For BaPtSi3 (I4mm), the aim was to find the biaxial strain in the (001) plane at which the volume per atom reaches 18.8 Å³, to within 0.1 Å³. The calculations were made with revTPSS in VASP. Please keep in mind that the runs are restricted to -4.5, -3, -1.5 and 0 %.

The calculation at 0 %, the first of the series, gave 19.2 Å³.

With the result too high, I relied on the fact that stretching a crystal usually gives it more volume. That points towards −1.5 %, which gave 18.8 Å³.

As this is within the tolerance, no further runs were needed. The search took two runs in total.